We determine the biaxial strain in the (10-10) plane at which the volume per atom of In2SbAs (R3m) reaches 31.192 Å³, within 0.040 Å³, using PBEsol calculations in the unnamed code. Calculations are available only at -1, -0.5, 0, +0.5 and +1 %.

The first run, at +1 %, gives 31.747 Å³. It is known that stretching a crystal usually gives it more volume. As the result was too high, the search moved to 0 % and obtained 31.369 Å³.

A straight line through the last two runs reaches the target at about -0.47 %. The nearest available setting, -0.5 %, gives 31.184 Å³. This value falls within the tolerance, and no further runs are needed.